The task is to find the share of Hf replaced by Ge that gives HfSiO4 (P2_1) a mean nearest-neighbour distance of 1.7224 Å within 0.0030 Å. Each run is a PBEsol calculation in the unnamed code. We can run the calculations at 0, 25, 50, 75 and 100 % and at no other setting.

The first run, at 100 %, gives 1.6661 Å. The opening run was at the limit of the settings and gave too low a value. All other settings are therefore on the same side, and 75 % came next. It returned 1.6711 Å. Still short of the target, though moving the right way. A run further on at 25 % gives 1.6978 Å. The last step went the right way but not far enough, so the next run is at 0 %, further along. It gives 1.7228 Å. With this result inside the tolerance, the search is complete after four runs.